### Looking among crystals of space group P4/mmm for one with the wanted bulk modulus

Among 11 crystals of space group P4/mmm, I looked for one with a bulk modulus of 299 GPa to within 10 GPa. The calculations were done with PBEsol in VASP, one candidate at a time. Earlier calculations give the volume per atom for every candidate, as follows:

```
candidate   volume per atom (Å³)
HgCdTe2                    27.10
InAg2Au                    17.78
Cs2AgAsCl6                 27.49
GaPt5P                     14.87
VIr                        13.47
ZnNiCu2                    11.44
Sc2AgRh                    17.66
Ba2HfPbO6                  14.99
ZrWC2                      11.28
Mg2SeS                     18.81
LaSc2S4I                   29.78
```

For crystals of space group P4/mmm, earlier results suggest that the volume per atom and the bulk modulus mostly move in opposite directions: a larger volume per atom tends to mean a lower bulk modulus. I chose the candidates with this in mind.

The first candidate was Sc2AgRh, with a bulk modulus of 121 GPa. The result lies below the target. The next candidate was ZrWC2, with a smaller volume per atom of 11.28 Å³, and it gave 309 GPa. That matches the target of 299 GPa within the tolerance, so this is the crystal I was looking for. It took two runs to find it.